Here it is shown how the biaxial strain in the (10-10) plane can be found at which the strain normal to the plane of AlGaO3 (R3c) equals 1.106 % to within 0.100 %. Each run is a calculation with PBEsol in VASP. For this question, the settings at which runs can be carried out are -1.5, -0.75, +0.75 and +1.5 %, and no others.

To begin with, a calculation is made at -0.75 %. It gives 0.536 %. So far the result is too low. It is known that a crystal that is stretched in a plane usually gets thinner across it. Accordingly, -1.5 % is tried next, and 1.094 % is obtained. The target is therefore met within the tolerance, and the search ends here after two runs.